### Search over thickness of a film with (010) faces for the density of states near the Fermi level of WMo (Cmmm)

At which thickness of a film with (010) faces does the density of states near the Fermi level of WMo (Cmmm) reach 0.684 states/eV per atom, within 0.010 states/eV per atom? Calculations with PBEsol in SIESTA 5.4.2 answer this. Structures used here come from an earlier relaxation with PBE. The available settings are limited to 6.7, 9, 11.2 and 13.5 Å.

At 9 Å, the first result is 0.834 states/eV per atom.

The value is above the target. To find the direction, a second run is made at 13.5 Å, giving 0.684 states/eV per atom.

This lies within the tolerance of the target, so the search ends.